Calculations with rVV10 in VASP 6.6.1 are used to determine the pressure at which MnBrN (P-6m2) has a change in volume per atom of -5.0 %, within 0.3 %. Calculations are available only at 1, 2, 3 and 4 GPa, so the question can be answered only for these settings.

The search begins at 1 GPa, where the result is -2.8 %. Because the opening run at the extreme end of the range already produced a value above the target, the search could move in one direction only. At 3 GPa the result was -6.8 %. According to a linear estimate from the last two runs, the target lies at about 2.1 GPa. A run at the nearest available setting, 2 GPa, gives -5.0 %. This lies within the tolerance, and the search ends.